WS2 (single layer): matching a target mean nearest-neighbour distance by adjusting the strain along a shortest lattice vector under uniaxial stress

Using VASP 6.6.1 with PBE, we search for the strain along a shortest lattice vector under uniaxial stress at which WS2 (single layer) has a mean nearest-neighbour distance of 2.410 Å, to within 0.001 Å. Runs can be done at 0, +1.5, +3 and +4.5 %, but not at any setting in between or beyond.

A first calculation at 0 % yields 2.420 Å. Starting at one end of the range gave a value above what we want. From here the search can only go one way, so we try +3 %. The result is 2.411 Å. That falls close enough to 2.410 Å, and the search is done.